### Finding the share of Cd replaced by Mg that gives CdS (zinc blende) a chosen Debye temperature

The aim here is to find the share of Cd replaced by Mg at which the Debye temperature of CdS (zinc blende) reaches 222.10 K, to within 8.00 K. This was done with calculations using r2SCAN in the unnamed plane-wave code. In practice, runs were possible at the following settings and no others: 0, 25, 50, 75 and 100 %.

A first run was made at 75 %, and the result is 313.96 K. This is too high, and one run does not show which way to go, so a second run was made at 25 %. It gives 240.32 K. The last step went the right way but not far enough, so the next run was further on, at 0 %. It gives 217.17 K. This lies close enough to the target of 222.10 K, and the search was therefore stopped after three runs. Interpolation between the runs places exactly 222.10 K at about 5.3 %.